At which pressure does the mean nearest-neighbour distance of SiGeO4 (C2) come to 1.638 Å, within 0.001 Å? This was determined from PBEsol calculations in the unnamed code. Only the settings 0, 3, 6, 9 and 12 GPa are accessible in the present set of runs.

We started at 0 GPa, which gives 1.649 Å. At this stage the result was too high. It is known that pressure usually brings the atoms closer together, so 6 GPa was chosen next, giving 1.641 Å. The linear estimate from the last two runs is about 8.3 GPa. Choosing the nearest setting, 9 GPa, gives 1.638 Å. Since this result is within the tolerance, no further runs were needed. In total, the search took three runs.